# Finding the strain along [100] under uniaxial stress at which Cd3Hg3Se2S4 (Cm) reaches a set uniaxial stress

Using Stillinger-Weber in LAMMPS, runs at several settings of strain along [100] under uniaxial stress are made until the uniaxial stress of Cd3Hg3Se2S4 (Cm) lies within 0.100 GPa of -0.587 GPa. Results can be obtained for -1.6, -0.8, +0.8 and +1.6 %, and for no other settings.

A first calculation at +1.6 % yields 1.255 GPa. Known from physics: more stretching needs more tensile stress. With the current value too high, the search moves to -0.8 % and obtains -0.634 GPa. That result is close enough to the target of -0.587 GPa, and the search stops after two runs.